We searched 14 crystals of three elements for one with a mean nearest-neighbour distance of 2.047 Å, within 0.040 Å. Each candidate was calculated in turn with SevenNet-l3i5 in SevenNet.

The table gives the mean atomic mass, known beforehand for all candidates.

| candidate | mean atomic mass (u) |
|---|---|
| Li2HfF6 (P-31m) | 34.04 |
| MgZnTe2 (P3m1) | 86.22 |
| Hg5Te4S (R3m) | 154.54 |
| Ca3SbP (Pmm2) | 54.59 |
| LiCuO (I4/mmm) | 28.83 |
| HfTi4N5 (Immm) | 44.00 |
| In4As3P (P-43m) | 89.38 |
| Ga3AsN2 (P6_3mc) | 52.02 |
| CuAuO2 (R-3m) | 73.13 |
| KPbF3 (cubic perovskite) | 60.66 |
| Al5BN6 (R3) | 19.15 |
| ScInO3 (cubic perovskite) | 41.55 |
| Pt4Si3Ge (Pmn2_1) | 117.15 |
| Sr2PdO3 (Immm) | 54.94 |

Among crystals of three elements, a higher mean atomic mass mostly goes with a larger mean nearest-neighbour distance, according to earlier results. This trend guided the search.

We began with Ca3SbP, which gives 2.924 Å.

The result exceeds the target. LiCuO, with its lower mean atomic mass of 28.83 u, gives 1.897 Å.

The linear estimate for the mean atomic mass is 32.59 u. Among those left, Li2HfF6 is closest, at 34.04 u. Its value is 2.027 Å.

This crystal meets the target of 2.047 Å, and the search ends.